This entry records a search for the share of Sn replaced by Pb at which CoSn2 (I4/mcm) has a volume per atom of 17.97 Å³, to within 0.10 Å³. All runs use r2SCAN in the unnamed code. No settings other than 0, 25, 50, 75 and 100 % could be computed in this series.

The initial run at 25 % returned 18.67 Å³. As the value is too high and the direction is not yet known, a second point was calculated at 50 %. The result was 19.34 Å³. The last step went in the wrong direction. The next run was made on the other side, at 0 %, and gave 18.01 Å³. The result agrees with the target of 17.97 Å³ within the tolerance, so no further runs are needed. The search took three runs.